Calculations with GFN1-xTB in tblite, one candidate at a time, are used to find which of 10 elemental crystals has a maximum zone-centre phonon frequency without LO shift of 245.57 cm⁻¹, within 50.00 cm⁻¹.

Earlier calculations give the volume per atom of each candidate, listed in the table below.

| candidate | structure | volume per atom (Å³) |
|---|---|---|
| C | I4/mmm | 5.858 |
| C | Fmmm | 8.594 |
| Ge | diamond | 24.380 |
| Ti | hcp | 18.298 |
| C | R-3m | 8.606 |
| Sn | Cmcm | 37.190 |
| C | diamond | 5.566 |
| Pd | P6_3/mmc | 15.881 |
| C | R-3 | 5.413 |
| Ir | hcp | 15.404 |

We can be guided by a trend seen before in elemental crystals: those with a larger volume per atom mostly have a lower maximum zone-centre phonon frequency without LO shift.

A calculation for C (diamond) comes first and yields 1319.56 cm⁻¹.

We are above the target, so we move to Ge, with a larger volume per atom of 24.380 Å³. Its result is 228.00 cm⁻¹.

This is the crystal we were looking for, so the search ends after two runs.